Results of the transverse speed of sound search over crystals of 5 elements

Here is the search for a transverse speed of sound of 4.826 km/s, within 0.100 km/s, among 13 crystals of 5 elements. Each candidate was calculated in turn with PET-MAD-S 1.6 in UPET 0.3.1.

From calculations done before, the volume per atom of each candidate is as follows:

| candidate | structure | volume per atom (Å³) |
|---|---|---|
| Cd4Hg2Te4SeS | C2 | 32.56 |
| Y2Sc3Al2InN8 | Pm | 11.52 |
| ScHfVW2Mo | Cm | 17.74 |
| AlGa5As3P2N | Pm | 19.82 |
| AlInHgTe2S2 | C2 | 29.71 |
| Ga2InCu3Se3S3 | P31m | 21.34 |
| Ta2SiGe2PbC2 | P2 | 19.01 |
| Sc2Al3GaIn2N8 | C2/m | 10.19 |
| InCu2Pd2SnBi2 | P3m1 | 20.57 |
| Na3Sc3Ag6AsP5 | P3 | 18.52 |
| Al2Ga4In2As5N3 | Pm | 18.85 |
| Ba2Cd2BiAsF2 | P4mm | 25.20 |
| Ti4Ta2WMoSi8 | Amm2 | 14.77 |

Among crystals of 5 elements, a larger volume per atom has mostly gone with a lower transverse speed of sound in earlier results. That steered which candidate I picked next.

Starting with Ba2Cd2BiAsF2, I got a transverse speed of sound of 1.811 km/s.

To bring the value up, I chose Sc2Al3GaIn2N8, with a smaller volume per atom of 10.19 Å³, and it gave 4.881 km/s.

That matches the target of 4.826 km/s, so the search among the crystals ended here after two runs.